### Searching crystals that contain aluminium for a given effective hole mass

The search covers 12 crystals that contain aluminium. For each candidate, VASP 6.6.1 calculates the effective hole mass with r2SCAN+D3(BJ). The target is 0.30 mₑ, with a tolerance of 0.03 mₑ. Each candidate has a band gap from earlier calculations. These values are collected in the following table.

```
candidate    structure  band gap (eV)
Al2Ga6TeSe7       P3m1            0.8
Al4Se3S             Cm            1.6
Al3In2Sb5          R3m            1.1
AlB3P2N2        P2_1/m            1.3
LaAl2BiO6     P4_2/mcm            3.4
AlGePS            P3m1            1.1
AlB3N4           P-6m2            3.0
AlSiPS            P3m1            1.2
AlAuS2           I-42d            1.3
AlB4As2N3           Cm            0.9
AlSnPS            P3m1            1.1
Al8Te3Se3S2         Pm            1.3
```

The choice of candidates is guided by earlier results for crystals that contain aluminium. In these, the effective hole mass is mostly larger when the band gap is larger.

1. Candidate one is AlB4As2N3. It yields 0.48 mₑ.
2. The result lies above the target. The search moves to a smaller band gap. The next candidate is Al2Ga6TeSe7, with 0.8 eV. It yields 0.28 mₑ.

This crystal is the one that was looked for. The search ends here.